At which biaxial strain in the (0001) plane does the volume per atom of Sn3N4 (P6_3/m) reach 17.650 Å³, within 0.040 Å³? This section answers the question with PBEsol+D3 calculations in SIESTA. You may choose only among 0, +1, +2 and +3 %, since no other settings can be run.

A first calculation at 0 % yields 16.859 Å³.

To correct a value that is too low, we use the fact that stretching a crystal usually gives it more volume. This leads to +1 %, and the run gives 17.109 Å³.

A straight line through the last two runs reaches the target at about +3.2 %. The nearest available setting is +3 %, which gives 17.628 Å³.

Since this is close enough to 17.650 Å³, the search is complete.